This section describes a search for the thickness of a film with (010) faces that brings the mean nearest-neighbour distance of TaVP2 (Imm2) to 2.394 Å, within a tolerance of 0.001 Å. All runs used PET-OMat-S in UPET. Only the settings 4.9, 6.6, 8.2 and 9.9 Å are accessible in these calculations.

At 8.2 Å, the first calculation yields 2.406 Å.

The result is too high, but with only one point the direction of change is unknown. A second run at 6.6 Å gives 2.394 Å.

The result falls within the tolerance, which completes the search after two runs.